Among 11 crystals of two elements, the one with a maximum zone-centre phonon frequency without LO shift of 193.02 cm⁻¹, within 20.00 cm⁻¹, is sought. Candidates are calculated one after another with CHGNet 0.3.0, using the chgnet package.

The table below lists each candidate together with its mean atomic mass, which is already known.

```
candidate   structure  mean atomic mass (u)
Ca3In           Fm-3m                  58.8
Nb3Ir           Pm-3n                 117.7
FeIr3      Cu3Au type                 158.1
NbSi2            Fddd                  49.7
PtBi        NiAs type                 202.0
MgAu        CsCl type                 110.6
SiO2           rutile                  20.0
ScPt3      Cu3Au type                 157.5
TiB2           P6/mmm                  23.2
ZnIn          WC type                  90.1
IrRu          WC type                 146.6
```

Previous results for crystals of two elements show mean atomic mass and maximum zone-centre phonon frequency without LO shift varying in opposite directions in most cases, those with a higher mean atomic mass having a lower maximum zone-centre phonon frequency without LO shift. This was used to direct the search.

1. Starting with FeIr3, the calculated value is 115.07 cm⁻¹.
2. Since the result is too low, IrRu is chosen next for its lower mean atomic mass of 146.6 u. Its calculated value is 147.95 cm⁻¹.
3. A straight line through the last two results puts the target at a mean atomic mass of about 130.8 u. Of the remaining candidates, Nb3Ir comes nearest, with 117.7 u, and gives 197.32 cm⁻¹.

This crystal is therefore the one sought.